The transverse strain of Al2AsP (R3m) should come to 0.24 %, within 0.05 %. The strain along [11-20] under uniaxial stress that achieves this is sought with SevenNet-l3i5+D3(BJ) in SevenNet 0.13.0. At -1.5, -0.75, +0.75 and +1.5 % a run is possible, and at no other setting.

The first run, at +0.75 %, gives −0.24 %.

Because a crystal that is stretched in one direction usually shrinks across it, a value that is too low calls for a move toward −0.75 %. There the result is 0.24 %. Close enough to 0.24 %. The search stops after two runs.